### Search for a target density among crystals with the rock-salt structure

Calculations with r2SCANh in VASP 6.6.1 are used to identify, among 12 crystals with the rock-salt structure, a crystal with a density of 3.6 g/cm³, within 0.2 g/cm³. Candidates are taken one at a time. The table below lists each candidate together with its mean atomic mass, which is already known.

| candidate | mean atomic mass (u) |
|---|---|
| RbCl | 60 |
| NaI | 75 |
| RbBr | 83 |
| MnO | 35 |
| PtB | 103 |
| KI | 83 |
| SrO | 52 |
| KCl | 37 |
| AgBr | 94 |
| PbTe | 167 |
| NaCl | 29 |
| KBr | 60 |

In selecting candidates, use was made of the observation that crystals with the rock-salt structure with a higher mean atomic mass mostly have a higher density, according to earlier results. Starting with PbTe, the calculated value is 8.0 g/cm³. The result lies above the target, so AgBr, whose mean atomic mass is lower at 94 u, is calculated next. It yields 6.4 g/cm³. The value exceeds the target. The next candidate therefore has a lower mean atomic mass: RbCl, at 60 u, which gives 2.8 g/cm³. From the last two results, a linear estimate gives a mean atomic mass of roughly 68 u. The nearest remaining candidate, NaI, has 75 u and gives 3.7 g/cm³. This crystal is therefore the one sought.